Picking a crystal by Debye temperature among crystals of space group P6_3/mmc

In this exercise, the Debye temperature of 16 crystals of space group P6_3/mmc is calculated one at a time with PET-OMat-S in UPET until one comes within 20 K of 368 K. For each candidate, the mean nearest-neighbour distance was obtained in earlier calculations. The values are collected here.

| candidate | mean nearest-neighbour distance (Å) |
|---|---|
| MgWN2 | 2.14 |
| Al3Co | 2.44 |
| Nb2Co3Ru | 2.51 |
| MgVN2 | 2.08 |
| Nb2CrCo3 | 2.51 |
| YGaAu | 2.80 |
| Sn | 2.88 |
| Y | 3.56 |
| Ta2GaFe3 | 2.53 |
| MgVP2 | 2.48 |
| GdCrGe3 | 2.61 |
| Hf4GaN3 | 2.33 |
| PrCdAu | 3.01 |
| MgVAs2 | 2.59 |
| AlW3C2 | 2.25 |
| ScCr2 | 2.63 |

The choice is guided by earlier results for crystals of space group P6_3/mmc, where a lower Debye temperature is mostly found together with a larger mean nearest-neighbour distance.

We start with MgWN2. Its Debye temperature comes out as 674 K. That is too high, so the next candidate should have a larger mean nearest-neighbour distance: YGaAu, with 2.80 Å. It gives 253 K. From a linear estimate based on the last two results, the target lies near a mean nearest-neighbour distance of 2.62 Å. We take ScCr2 (2.63 Å) and get 320 K. That is too low, so the next candidate should have a smaller mean nearest-neighbour distance: Ta2GaFe3, with 2.53 Å. It gives 378 K. Here the search ends, since this is the crystal we wanted.